Which of 10 crystals with the wurtzite structure has a minimum direct gap of 2.7 eV, to within 0.1 eV? We calculate the minimum direct gap with LDA in VASP, one candidate at a time. We did not relax the structures with the same method: that step had already been done with PBEsol. The table below lists the mean atomic mass of each candidate, which is already known.

| candidate | mean atomic mass (u) |
|---|---|
| AlN | 20.5 |
| AlP | 29.0 |
| GaN | 41.9 |
| ZnSe | 72.2 |
| MgO | 20.2 |
| BP | 20.9 |
| CdSe | 95.7 |
| CdTe | 120.0 |
| GaAs | 72.3 |
| CuH | 32.3 |

We let earlier results for crystals with the wurtzite structure guide the choice. In those, a higher mean atomic mass mostly came with a smaller minimum direct gap. We begin with CuH, for which the calculation gives 1.5 eV. The result is below the target. We therefore try MgO, with a lower mean atomic mass of 20.2 u, and obtain 3.4 eV. By a straight-line estimate, we want a mean atomic mass of about 24.7 u. The remaining candidate closest to this is BP, at 20.9 u, and it gives 2.7 eV. This crystal meets the requirement, which completes the search.